## Tuning the linear thermal expansion coefficient at 300 K of Al2O3 (R-3c) by share of Al replaced by Ga

At which share of Al replaced by Ga does the linear thermal expansion coefficient at 300 K of Al2O3 (R-3c) reach 5.65 ×10⁻⁶/K, within 0.07 ×10⁻⁶/K? This is determined by calculations with PBEsol in VASP. No settings other than 0, 25, 50, 75 and 100 % can be run.

Starting at 25 %, a value of 5.95 ×10⁻⁶/K is found.

This is too high. The direction is not known from one run, so a second run is made at 50 %. It gives 6.20 ×10⁻⁶/K.

Moving the other way, to 0 %, a value of 5.63 ×10⁻⁶/K is obtained.

This falls within the tolerance, so no further settings were tried.